We had 9 films with (110) faces and wanted one with an ionisation energy of 4.417 eV, give or take 0.090 eV. Each candidate took its own PBE calculation in CP2K 2026.2, one after the other. Earlier calculations had already given us the band gap of all the candidates. They are listed here.

```
candidate        crystal structure                   film  band gap (eV)
InP(110)               zinc blende                 10.5 Å            1.1
CaO(110)                 rock salt                 13.7 Å            2.3
GaCuSe2(110)                 I-42d                  3.9 Å            1.8
SiGe(110)              zinc blende       15.9 Å, H-capped            0.9
LaNO4(110)                I4_1/amd                  7.5 Å            2.9
Cs2PtI2Br4(110)                  –  8 Å, I at the surface            0.9
NbN(110)                    I4_1md                  5.1 Å            0.1
GeSiC2(110)                  I-42d        9.5 Å, H-capped            2.2
KCl(110)                 rock salt                 20.3 Å            4.3
```

Among films with (110) faces, earlier results showed a larger band gap mostly going with a higher ionisation energy, and that guided which candidate we picked.

First up was LaNO4(110). Its ionisation energy was 5.930 eV.

To bring the value down, the next pick had a smaller band gap. It was SiGe(110), whose band gap was 0.9 eV, and the result was 4.466 eV.

So this was the crystal we had been looking for.